We are looking for a crystal among 10 films that contain gallium whose surface energy is 1.4 J/m², give or take 0.1 J/m². Each candidate is calculated separately with PET-OMat-S in UPET.

From earlier calculations we already know the mean nearest-neighbour distance of every candidate. The values are collected here:

```
candidate          crystal structure   film  mean nearest-neighbour distance (Å)
AlGa4SbAs4(100)                 Imm2  6.2 Å                               2.5058
ScGaN2(10-10)                   R-3m  5.4 Å                               1.9425
GaN(11-20)                      R-3m  6.3 Å                               1.6808
GaInSb2(11-20)                   R3m  8.9 Å                               2.7322
K3GaP2(110)                     C2/c  7.3 Å                               2.6940
AlGaInP3(11-20)                 P3m1  5.9 Å                               2.3910
AlGa2Sb2As(11-20)               P3m1  8.6 Å                               2.5758
GaInSbAs(11-20)                 P3m1  6.6 Å                               2.5959
AlGaIrRu(110)                   P4mm  4.2 Å                               2.5681
GaBN2(11-20)                     R3m  4.3 Å                               1.5924
```

Earlier results for films that contain gallium show that those with a larger mean nearest-neighbour distance mostly have a lower surface energy. We use this to guide the choice.

1. First we calculate AlGaInP3(11-20) and get 0.7 J/m².
2. Since the result is too low, the next candidate should have a smaller mean nearest-neighbour distance. We take ScGaN2(10-10) (1.9425 Å) and get 1.2 J/m².
3. Fitting a straight line to the last two results gives a mean nearest-neighbour distance of about 1.7631 Å. The best match left is GaN(11-20) (1.6808 Å), which comes out at 1.4 J/m².

With this result, the crystal we were after has been found.